Finding a suitable electron affinity among sheets that contain antimony

The question addressed here is which of 11 sheets that contain antimony reaches an electron affinity of 3.914 eV, allowing a deviation of 0.020 eV. Candidates were calculated singly with PBE+D3 in GPAW. Structural relaxation was carried out beforehand with PBE+D3(BJ), and the resulting structures were used without further change.

Values of the band gap from earlier calculations are available for all candidates and are shown in the table.

| candidate | form | band gap (eV) |
|---|---|---|
| BiSb3Te5Se | 2 layers | 0.36 |
| Bi3SbTe6 | single layer | 0.99 |
| Sb4Te3Se3 | single layer | 0.38 |
| Bi2Sb2Te5Se | single layer | 0.81 |
| Sb2S3 | 3 layers | 0.42 |
| BiSbTeSe2 | single layer | 0.96 |
| BiSb3Te6 | 2 layers | 0.42 |
| BiSbI6 | single layer | 2.31 |
| Sb2Te3 | turned 180°, Te over Te | 0.60 |
| Sb2Se3 | single layer | 0.85 |
| BiSbTe3 | 3 layers | 0.39 |

The selection is guided by earlier results for sheets that contain antimony: in these, a larger band gap mostly goes with a smaller electron affinity.

The first candidate is Sb4Te3Se3, whose electron affinity comes out as 4.410 eV. The next candidate is BiSbTeSe2, selected for its larger band gap of 0.96 eV, since the previous value was too high. Its result is 4.443 eV. Against the rule of thumb, BiSbTeSe2 takes the result further from the target. This indicates that the band gap does not account for everything, and the search is continued. To lower the result, a candidate with a larger band gap is needed. BiSbI6, at 2.31 eV, gives 3.895 eV. This is the crystal that was looked for, and the search concludes after three runs.